# Which of the films that contain silicon meets the ionisation energy requirement

Goal: pick, from 12 films that contain silicon, a crystal with an ionisation energy of 3.87 eV within 0.09 eV. The ionisation energy comes from PBE runs in VASP 6.6.1, one candidate at a time. The table below lists the band gap of each candidate from earlier calculations.

\begin{tabular}{lrrr}
\hline
candidate & crystal structure & film & band gap (eV) \\
\hline
Mg6SiGeSn(100) & Imm2 & 4.6 Å & 0.5 \\
HfSiO4(001) & I4\_1/a & 7.9 Å & 4.6 \\
ZnSiN2(010) & Pna2\_1 & 9.5 Å & 2.4 \\
Mg4SiGe(11-20) & R-3m & 4.5 Å & 0.4 \\
Si3GeSn2(010) & Cm & 6.2 Å, H-capped & 1.2 \\
Si3Ge(010) & P2\_1/m & 5.8 Å, H-capped & 2.1 \\
CuSi2P3(11-20) & P3m1 & 3.7 Å & 0.9 \\
Si5SnC6(10-10) & P31m & 9.5 Å & 1.7 \\
Si4GeSn(11-20) & P3m1 & 6.1 Å, H-capped & 1.5 \\
NaLiSi4N6(110) & – & 9 Å, Na at the surface & 3.1 \\
MgSiAs2(010) & Pna2\_1 & 4.2 Å & 1.4 \\
Si4Ge(100) & C2/m & 16.9 Å, H-capped & 0.9 \\
\hline
\end{tabular}

For films that contain silicon, earlier results link a larger band gap to a higher ionisation energy in most cases, and the search follows this trend.

First, Si5SnC6(10-10) yields 5.82 eV. That is too high, so the next candidate has a smaller band gap: Mg6SiGeSn(100), at 0.5 eV. It gives 3.81 eV. That value meets the target, which identifies this crystal and ends the search.